### A worked example: the density of Nb5VN6 (P-6m2) as a function of the biaxial strain in the (11-20) plane

In this example, the question is at which biaxial strain in the (11-20) plane the density of Nb5VN6 (P-6m2) reaches 7.88 g/cm³, within 0.02 g/cm³. To answer it, we run calculations with PBE in Quantum ESPRESSO 7.5. For this question, the allowed settings are -2, -1, 0, +1 and +2 %. A run at any other setting is not possible.

As a first run, we take 0 %. This gives 7.98 g/cm³. So far the value is too high. Since stretching a crystal usually lowers its density, the next setting should lie on the side this points to, so we try +2 %. It gives 7.77 g/cm³. A straight line through the last two runs reaches the target at about +1.0 %. The nearest available setting is +1 %, which gives 7.87 g/cm³. That is within the tolerance of the target, so the search is finished.

For reference, here are all the runs from this walkthrough, listed in the order they were carried out.

```
strain (%)  density (g/cm³)
0                      7.98
2                      7.77
1                      7.87
```